Locating the pressure at which YS (rock salt) attains a prescribed elastic constant C11

The question here is at which pressure the elastic constant C11 of YS (rock salt) reaches 279.91 GPa, within 0.80 GPa, and calculations with PBEsol in VASP are used to answer it. Runs are possible at no settings other than 0, 0.5, 1 and 1.5 GPa, so the question can be answered only to within the spacing of this set.

At 0 GPa, the starting point, the result is 263.57 GPa.

The search began at an end of the available settings, where the result proved too low. With every remaining option on the opposite side, the natural next step was 0.5 GPa, and it produced 269.08 GPa.

A straight line through the last two runs reaches the target at about 1.48 GPa. The nearest available setting is 1.5 GPa, which gives 280.27 GPa.

With this value inside the tolerance, the search comes to an end.